At which pressure does the lattice parameter c of MgHgTe10 (C2/m) come to 9.1007 Å, within 0.0200 Å? This is found out here by a series of calculations with PET-OMAD-S, carried out in UPET. The choice of settings is limited, since a run can be set up only at 0, 1, 2 and 4 GPa.

The first run is made at 0 GPa, and a value of 9.1737 Å is obtained. A value that is too high has been obtained. As pressure usually shortens the lattice parameters, the next run is made at 2 GPa. This run yields 8.9741 Å. From the last two runs, a straight line gives about 0.7 GPa for the target. The closest available setting, 1 GPa, is chosen, and 9.0498 Å is found. For the target of 9.1007 Å, the two neighbouring settings 0 GPa and 1 GPa bracket the value, but each misses it by more than the tolerance. The closest result is therefore taken: 9.0498 Å, obtained with 1 GPa. A linear estimate places the target at about 0.6 GPa.